**Locating the biaxial strain in its plane that gives ScTeCl (single layer) a chosen minimum optical phonon frequency**

For ScTeCl (single layer), the question is which biaxial strain in its plane gives a minimum optical phonon frequency of 115 cm⁻¹, to within 1 cm⁻¹. It is answered with PET-MAD-S 1.6 calculations in UPET 0.3.1. Calculations are restricted to 0, +1, +2 and +3 %, with no values in between.

The search starts at 0 %, which gives 125 cm⁻¹. The search began at one end of the range, where the value came out too high. Moving to the only side left, +1 % gives 123 cm⁻¹. Not yet far enough, so the search continues to +2 %, which gives 120 cm⁻¹. By a linear estimate the target lies at about +3.7 %. The nearest setting is +3 %, and it returns 115 cm⁻¹. The result is close enough to the target, and no further runs are needed.